This entry determines, by calculations with GFN1-xTB in tblite, the biaxial strain in the (100) plane that brings the volume per atom of WMoS4 (Cm) to 16.9 Å³ within 0.1 Å³. Only the settings -3.6, -2.4, -1.2 and 0 % may be used for the runs.

The search begins at 0 %, which gives 17.2 Å³. The search has so far produced a value that is too high. Because stretching a crystal usually gives it more volume, it proceeds to −1.2 %, where the result is 16.8 Å³. The result meets the target within the tolerance, and the search stops here, after two runs.